The task is to determine at which biaxial strain in the (001) plane the mean nearest-neighbour distance of Hf2SiSnO8 (I-4m2) comes to 1.845 Å within 0.001 Å. Each run is an r2SCAN calculation in GPAW 26.7.0. The setting cannot be varied freely here, because results can be obtained at -1, 0, +1 and +2 % and at no other values.

At 0 %, the starting point, the result is 1.834 Å.

So far the value is too low. Since stretching a crystal usually moves its atoms apart, the next setting should lie on the side that corrects this, and we therefore try +2 %, which gives 1.845 Å. This is within the tolerance of the target, so the search ends here.